Matching a chosen formation energy among crystals with the zinc-blende structure: a worked exercise

Our target is a formation energy of 1.038 eV/atom, with a tolerance of 0.100 eV/atom. The candidates are 10 crystals with the zinc-blende structure. We compute their formation energies one by one with HSE06 in VASP.

The following table lists the mean atomic mass of each candidate, which is known beforehand.

```
candidate  mean atomic mass (u)
PdTe                        117
TaGe                        127
ZrS                          62
InSb                        118
TaSn                        150
InN                          64
TaC                          96
SrO                          52
ZnS                          49
MgS                          28
```

Earlier results give us a guide for crystals with the zinc-blende structure. The mean atomic mass and the formation energy mostly rise together in them. So a higher mean atomic mass points to a higher formation energy.

The search begins with TaSn, which gives 1.673 eV/atom. The last result lies above the target. We pick TaGe, since its mean atomic mass of 127 u is lower. Its result is 1.071 eV/atom. This lies within the tolerance. The search therefore stops at this crystal.